The mean nearest-neighbour distance of SiC3 (R3m) depends on the biaxial strain in the (0001) plane. We seek the setting that gives 1.6344 Å, within 0.0008 Å, using calculations with PBEsol in VASP 6.6.1. Only the settings -0.75, 0, +0.75 and +1.5 % may be used for runs. Intermediate values are not accessible.

A first calculation at 0 % gives a value of 1.6398 Å.

Because stretching a crystal usually moves its atoms apart, a result that is too high tells us on which side of the current setting to look. The next run uses -0.75 % and yields 1.6344 Å.

This lies within the tolerance of the target, and the search ends here after two runs.